A crystal with the wanted Debye temperature among crystals that contain nitrogen

Using the unnamed code with PBEsol, I went through 13 crystals that contain nitrogen one at a time to find one with a Debye temperature of 212 K, within 20 K. The candidates, with their mean atomic mass, which is known already:

| candidate | structure | mean atomic mass (u) |
|---|---|---|
| Ti2NbCN2 | I4/mmm | 38.11 |
| YSc2Al2N5 | R-3m | 30.28 |
| Zr2NbCN2 | P-3m1 | 52.56 |
| Gd2BiN | P4/nmm | 134.37 |
| Y2Sc5InN8 | P4/mmm | 39.34 |
| ZrNbCN | I4_1md | 52.54 |
| HfNbCN | P3m1 | 74.35 |
| Sc2Ga2InN5 | C2/m | 41.42 |
| Hf3InN4 | Pm-3m | 88.29 |
| Zr2N2O | I4/mmm | 45.29 |
| Nb2Si2CN | P4mm | 44.67 |
| Ga4InN5 | R-3m | 46.37 |
| Hf2TiVN4 | I4/mmm | 63.98 |

Guide for the choice: in earlier results for crystals that contain nitrogen, those with a higher mean atomic mass mostly have a lower Debye temperature.

Candidate 1 is Y2Sc5InN8, with a Debye temperature of 720 K. That's too high, so next is a crystal with a higher mean atomic mass: Hf3InN4, at 88.29 u. It gives 448 K. The last two results, joined by a straight line, point to a mean atomic mass of about 130.76 u. Among the candidates left, Gd2BiN is nearest, with 134.37 u, and gives 217 K. That is the one. Finished after three runs.